Data on crystals of space group C2/m: selection by effective hole mass

Sought: a crystal among 9 crystals of space group C2/m whose effective hole mass is 0.29 mₑ, within 0.06 mₑ. The effective hole mass is obtained with rev-vdW-DF2 in VASP 6.6.1, for one candidate at a time. Earlier calculations provide the band gap of every candidate. The values are shown below.

| candidate | band gap (eV) |
|---|---|
| GaTe | 0.67 |
| Bi6Te7Se2 | 0.31 |
| PdGeO3 | 0.58 |
| Hf2SnS6 | 0.59 |
| Cd3Bi2S2Cl8 | 2.65 |
| AlPN2 | 1.25 |
| HfSn2S6 | 0.49 |
| GeBiSbTe4 | 0.34 |
| GaSe | 0.51 |

In the earlier results for crystals of space group C2/m, the effective hole mass was mostly larger for crystals whose band gap is larger. This trend guided the order in which candidates were examined.

Cd3Bi2S2Cl8 is calculated first. An effective hole mass of 1.73 mₑ is obtained.

The last value lies above the target. Moving to a smaller band gap, AlPN2 (1.25 eV) is calculated, and 0.95 mₑ is obtained.

With the result too high, GaTe is taken next, as its band gap of 0.67 eV is smaller. It gives 0.23 mₑ.

The target of 0.29 mₑ is matched within the tolerance by this crystal, and the search was closed after three runs.